Identifying a crystal with a given net spin moment per atom among crystals of four elements

The aim was to find, among 11 crystals of four elements, a crystal whose net spin moment per atom equals 0.22 μB to within 0.04 μB. Each candidate was calculated in turn using PBEsol in FLEUR. Prior to these calculations, all structures were relaxed with PBE. Prior calculations have established the density of states near the Fermi level of all the candidates, and we summarise them as follows.

```
candidate   structure  DOS within 0.2 eV of the Fermi level (states/eV per atom)
TiAl2PbO6       P-3m1                                                      0.336
Mn2ZnAl4Ni       Pmmm                                                      0.429
LaCrSbO        P4/nmm                                                      0.456
MnCoNiGe        F-43m                                                      0.940
Mn2CoCuGe2      P-6m2                                                      0.724
CaNiSO           Pmmm                                                      0.559
MnGaNiPt        F-43m                                                      0.628
Fe4NiPd2Pt       C2/m                                                      0.659
Mn2Al4GaNi       Pmmm                                                      0.482
Y2MnFeO6        Fm-3m                                                      0.269
Ba2TiRuO6       Fm-3m                                                      0.265
```

For crystals of four elements, previous calculations indicate that those with a higher density of states near the Fermi level mostly also have a larger net spin moment per atom, and the next candidate was chosen on this basis. We began with Mn2CoCuGe2, for which the net spin moment per atom was calculated to be 0.99 μB. With the result above the target, the search moved to Mn2ZnAl4Ni, whose density of states near the Fermi level is lower at 0.429 states/eV per atom, and obtained 0.55 μB. The result lies above the target. The next candidate, Ba2TiRuO6, has a lower density of states near the Fermi level (0.265 states/eV per atom) and gave 0.20 μB. This crystal thus satisfies the target of 0.22 μB and concludes the search.